## The pressure that gives Al2Ga2InSb5 (Imm2) a chosen mean nearest-neighbour distance

The task is to find a pressure for Al2Ga2InSb5 (Imm2). At that pressure, the mean nearest-neighbour distance should be 2.645 Å, within 0.004 Å. Calculations with PBEsol in VASP answer this. The settings at which a calculation may be performed are restricted to 0, 2, 4 and 6 GPa.

At 0 GPa, the first run yields 2.678 Å. So far the result was too high. It is known that pressure usually brings the atoms closer together. That pointed to 4 GPa as the next setting. The run gave 2.617 Å.

A straight line through the last two runs reaches the target at about 2.2 GPa. The nearest available setting is 2 GPa. It gives 2.645 Å. This is within the tolerance. The search ends here.